Finding the pressure that gives Ca5Se4O (I4/mmm) the wanted density

The density of Ca5Se4O (I4/mmm) should come to 4.040 g/cm³, within 0.020 g/cm³. I searched for the pressure that does this, using PET-OMat-S+D3(BJ) in UPET 0.3.1. The calculations can only be done at 0, 2, 4 and 8 GPa, so those are the values to pick from.

At 0 GPa, the result was 3.787 g/cm³.

The value so far is too low. We know that pressure raises the density. So I tried 4 GPa next. It gives 4.037 g/cm³. This lies within the tolerance of the target. The search took two runs.